Finding a crystal with a given effective hole mass among crystals that contain silicon

Exercise: which of 12 crystals that contain silicon has an effective hole mass of 1.92 mₑ, within 0.07 mₑ? The effective hole mass is calculated with r2SCAN+D3(BJ) in VASP 6.6.1, one candidate at a time. Start with what is known. Earlier calculations give the following band gaps for the candidates.

```
candidate    structure  band gap (eV)
CuSiH12N2O6        P-1           1.50
SiTeS             Ima2           1.30
SiPCl               Cc           0.92
ZnSiN2            P3m1           1.23
Si3GeO8             P3           5.39
Si3GeS8          I-42m           1.62
MgSiAs2          I-42d           1.48
SiSe2             Ibam           2.06
ScSiSe3            R-3           1.48
NaLiSi4N6           Cm           5.39
SiS2            P2_1/c           3.42
Si2SnC3           P3m1           1.00
```

To choose, we look at earlier results for crystals that contain silicon. There, a larger effective hole mass mostly goes with a larger band gap.

The first candidate is SiS2. Its effective hole mass comes out as 1.50 mₑ. The result lies below the target. So we turn to Si3GeO8, which has a larger band gap of 5.39 eV. Its value is 1.92 mₑ. This crystal is the one we were looking for.